Question: at which strain along [110] under uniaxial stress does the volume per atom of Al4Ni3Pt (P4/mmm) reach 12.239 Å³, within 0.008 Å³? We answer this with PBEsol calculations in VASP. Runs are only possible at -4.5, -3, -1.5 and 0 %.

At 0 %, the first calculation gives 12.391 Å³. So far the result is too high. From physics, stretching a crystal usually gives it more volume. The next setting is chosen on the side this points to. -3 % gives 12.290 Å³. A linear estimate from the last two points puts the target near -4.5 %. We run -4.5 %, the closest setting. It gives 12.235 Å³. Result: -4.5 % gives 12.235 Å³, which meets the target.